**Mean nearest-neighbour distance of Al3NiCu (P3m1) as a function of pressure**

At which pressure does Al3NiCu (P3m1) attain a mean nearest-neighbour distance of 2.4085 Å, to within 0.0030 Å? This was determined from PET-OMat-S calculations performed with UPET. Calculations are available only at the following settings: 0, 2.5, 5 and 10 GPa.

The first run, at 10 GPa, gives 2.3817 Å. Because pressure usually brings the atoms closer together, a value that is too low indicates on which side the target lies. The next run was therefore made at 2.5 GPa and yielded 2.4225 Å. From a linear estimate based on the last two runs, the target should be reached near 5.1 GPa. The run at 5 GPa, the nearest available setting, gives 2.4078 Å. This lies within the tolerance of the target value, and the search therefore stops here.